## Search over pressure for a chosen volume per atom of W2SiC (R-3m)

This search determined the pressure at which the volume per atom of W2SiC (R-3m) equalled 12.58 Å³ within 0.02 Å³, using PBEsol in the unnamed code. At no setting other than 0, 1.5, 3 and 4.5 GPa was a run possible.

At 0 GPa, the starting point, the result was 12.61 Å³.
The value so far was too high. Since pressure lowers the volume per atom, the next run used 3 GPa, which gave 12.45 Å³.
The results at 0 GPa and 3 GPa fell on either side of the target, so 1.5 GPa, between them, was chosen next. The result was 12.53 Å³.
No setting met the tolerance. The target of 12.58 Å³ fell between the results for the neighbouring settings 0 GPa and 1.5 GPa, yet both missed it. 0 GPa came closest, at 12.61 Å³. Linear interpolation between the two placed the target at about 0.6 GPa.

A record of all runs, kept in the order in which they were made, follows.

| pressure (GPa) | volume per atom (Å³) |
|---|---|
| 0 | 12.61 |
| 3 | 12.45 |
| 1.5 | 12.53 |